## Exercise: matching a lattice parameter c within a set of crystals of space group P2

Suppose a lattice parameter c of 5.364 Å is required, within 0.060 Å. Which of 9 crystals of space group P2 provides it? We calculate candidates one at a time, using the unnamed code with HSE06.

We start from the mean atomic mass, which is known for all candidates:

| candidate | mean atomic mass (u) |
|---|---|
| Ta3Mo3C4N2 | 75.56 |
| Ta3Mo3C5N | 75.40 |
| TaNbIn2O8 | 52.62 |
| Sc2TaNbO8 | 40.98 |
| Ta3Mo3CN5 | 76.06 |
| TaNbBi2O8 | 68.32 |
| MgMnW2O8 | 47.91 |
| Cu5Au5Sn2 | 128.33 |
| TaNbGa2O8 | 45.11 |

Earlier results for crystals of space group P2 show that those with a higher mean atomic mass mostly have a larger lattice parameter c. This guides the choice of the next candidate. For TaNbIn2O8, the first candidate, the result is 5.153 Å. Too low, then. Next is TaNbBi2O8, whose mean atomic mass of 68.32 u is higher, and it yields 5.378 Å. That result matches the target of 5.364 Å, and the search stops after two runs.